**Finding the biaxial strain in the (001) plane that gives W3Mo (Fm-3m) a chosen density**

The aim is to find the biaxial strain in the (001) plane at which W3Mo (Fm-3m) has a density of 17.01 g/cm³, within 0.04 g/cm³. Method: optB88-vdW in CP2K 2026.2. The available settings are -2, -1, 0, +1 and +2 %, and no others can be run.

First run: 0 %, result 16.79 g/cm³. The current value is too low. It is known that stretching a crystal usually lowers its density. This points to -2 %, and the run there gives 17.22 g/cm³. By a straight line through the last two points, the target lies at about -1.0 %. -1 % is the nearest setting and gives 17.01 g/cm³. This is within the tolerance of the target, so the search ends.